Calculations with PBE in GPAW are used to find out which biaxial strain in the (010) plane brings the effective electron mass of ZrMo2O8 (C2/c) to 1.692 mₑ, to within 0.020 mₑ. Only a fixed set of settings is available for the runs, namely -3, -1.5, 0, +1.5 and +3 %.

A first run is made at +1.5 %, and it gives 1.564 mₑ. So far the value is too low, and one run cannot tell which way to go. The second run, at +3 %, gives 1.502 mₑ. Drawing a straight line through the last two results puts the target at about -1.6 %. The closest available setting is -1.5 %, and there the value is 1.754 mₑ. A linear estimate from the last two runs gives about -0.4 %. The next run is therefore made at 0 %, the nearest available setting, and gives 1.649 mₑ. Between -1.5 % and 0 % there are no further settings to try, and the target of 1.692 mₑ lies between their results without either being within the tolerance. The closest result is 1.649 mₑ, obtained with 0 %. A straight line between the two points crosses the target at about -0.6 %.